How the biaxial strain in the (0001) plane controls the electronic permittivity of MgGeN2 (R-3m)

We want to know the biaxial strain in the (0001) plane for which the electronic permittivity of MgGeN2 (R-3m) comes to 6.02 within 0.02. Calculations with r2SCAN, carried out in the unnamed code, will tell us. All calculations start from structures that were relaxed with PBEsol in a previous step. The calculations in this exercise can only be run at the following settings: -2, -1, 0, +1 and +2 %.

A first run at 0 % gives a value of 5.78. The value lies below the target. Since one run does not show the direction, we try −1 % next, which gives 5.67. A straight line through the last two runs reaches the target at about +2.2 %. The nearest available setting is +2 %, and it gives 6.03. That is close enough to the target of 6.02, and the search stops after three runs.